The biaxial strain in its plane at which the minimum direct gap of MoTeSe (single layer) attains 1.052 eV, within 0.010 eV, was located by means of LDA calculations in Quantum ESPRESSO 7.5. Prior to these calculations, all structures were relaxed with r2SCAN. Runs are available at 0, +1.2, +2.4 and +3.6 % and at no other settings.

An initial calculation at 0 % returned 1.145 eV. An extreme setting was used for the first run, and its value exceeded the target. The remaining candidates therefore all lay to one side of it. Moving to +2.4 % gave 0.972 eV. From a linear estimate through the last two runs, the target should be reached at roughly +1.3 %. At +1.2 %, the closest accessible setting, the value was 1.056 eV. With this value inside the tolerance, the search was concluded.

For reference, the runs described above are summarised below in chronological order.

```
strain (%)  minimum direct gap (eV)
0                             1.145
2.4                           0.972
1.2                           1.056
```